### Tuning the transverse strain of GaSb (zinc blende) through the strain along [110] under uniaxial stress

The aim is to find the strain along [110] under uniaxial stress at which the transverse strain of GaSb (zinc blende) reaches −0.364 % within 0.040 %. Each run uses PBE in GPAW 26.7.0. Only the settings -1.5, -0.75, +0.75 and +1.5 % are available for calculation.

Starting at −0.75 %, the result is 0.188 %.

The last result was too high. The relevant physical fact is that a crystal that is stretched in one direction usually shrinks across it. Accordingly, +1.5 % was chosen next. This run gave −0.352 %. This is within the tolerance. The search is complete.